This section determines the biaxial strain in the (001) plane required for LuV4AgO12 (P-1) to reach an in-plane stress of −0.71 GPa within 0.08 GPa. All runs were performed in the unnamed plane-wave code at the PBEsol level. Only the settings -1, -0.5, +0.5 and +1 % can be used for the runs.

An initial calculation at −0.5 % resulted in −0.38 GPa. Because more stretching needs more tensile stress, a result that is too high indicates on which side the next setting lies. −1 % was therefore run, giving −0.74 GPa. The target of −0.71 GPa is thereby met within the tolerance, and the search was stopped. If exactly −0.71 GPa is required, interpolation between the runs gives a setting of about −0.958 %.